Search for a target elastic constant C11 among crystals that contain aluminium

Which of 13 crystals that contain aluminium has an elastic constant C11 of 358.1 GPa, within 10.0 GPa? To answer this, the elastic constant C11 is computed for each candidate in turn, with r2SCAN in VASP 6.6.1.

Earlier calculations give the following values of volume per atom for the candidates.

```
candidate,structure,volume per atom (Å³)
AlCd2CuSe4,I-4,24.99
AlInB2N4,P-4m2,9.02
SrAl2,cubic Laves,23.45
Al2Ru,I4/mmm,13.72
Al2InBi3,P3m1,34.55
AlInO3,cubic perovskite,9.86
Mg2AlCuSe4,I-42m,23.84
La3Al,Cu3Au type,31.03
Al2GaInN4,P-4m2,11.83
Ba2TaAlO6,P4/mmm,12.87
TiNbAl2,P4/mmm,16.34
AlRu2Mo,Heusler,14.08
Al3SbP2,P3m1,23.25
```

Among crystals that contain aluminium, earlier calculations indicate that those with a larger volume per atom generally have a lower elastic constant C11, and the selection was made on this basis.

1. The first candidate is TiNbAl2, with a calculated elastic constant C11 of 274.2 GPa.
2. To raise the result, a candidate with a smaller volume per atom is selected: Al2GaInN4 (11.83 Å³), giving 361.8 GPa.

This crystal is therefore the one sought.